# Locating the strain along [111] under uniaxial stress that sets the uniaxial stress of AgTe3 (Im-3m)

We sought the strain along [111] under uniaxial stress at which the uniaxial stress of AgTe3 (Im-3m) reaches -0.5 GPa, within 0.1 GPa, using MACE-MPA-0 calculations in MACE. The calculations are limited to -1.5, -0.75, +0.75 and +1.5 %.

We started at +1.5 % and obtained 0.5 GPa. So far the result is too high. It is known that more stretching needs more tensile stress. The search therefore moves to +0.75 %. There the value is 0.2 GPa. A straight line through the last two runs reaches the target at about -1.00 %. The nearest available setting is -0.75 %, which gave -0.2 GPa. From the last two runs, a linear estimate puts the target at about -1.87 %. The run at the nearest setting, -1.5 %, yielded -0.5 GPa. This lies within the tolerance of the target value. No further runs are needed.